## Reaching a set mean nearest-neighbour distance in ZnO (zinc blende) by changing the thickness of a film with (110) faces

Target: a mean nearest-neighbour distance of 1.884 Å for ZnO (zinc blende), with a tolerance of 0.002 Å. We vary the thickness of a film with (110) faces and calculate each case with LDA in CP2K. Only 6.4, 8, 9.7 and 11.3 Å are possible settings for a run here.

Run one, at 11.3 Å: 1.915 Å. The first run used an end of the available range and gave a value above the target. Only settings on one side remain, so 8 Å is run next. It gives 1.901 Å. Good direction, not there yet. Going further to 6.4 Å gives 1.885 Å. This is close enough to 1.884 Å, within the tolerance. The search ends after three runs.

All the runs so far appear below, from first to last.

| thickness (Å) | mean nearest-neighbour distance (Å) |
|---|---|
| 11.3 | 1.915 |
| 8 | 1.901 |
| 6.4 | 1.885 |